The question is simple to state: what biaxial strain in the (001) plane gives BaNi3O4 (Cmmm) a volume per atom of 13.901 Å³, to within 0.040 Å³? Calculations with PBEsol in GPAW provide the answer. I can only run the calculation at the following settings: -4.5, -3, -1.5 and 0 %.

My first run is at -1.5 %. The result is 14.225 Å³. My result is too high at this point. Since stretching a crystal usually gives it more volume, the next setting should be -4.5 %. It gives 13.827 Å³. With the target caught between -4.5 % and -1.5 %, the next run is at -3 %, which gives 14.024 Å³. Neither -4.5 % nor -3 % gives a result within the tolerance, although the target of 13.901 Å³ lies between them and no setting is available in between. The closest is -4.5 % with 13.827 Å³. Interpolating linearly, I estimate that the target is reached at about -3.9 %.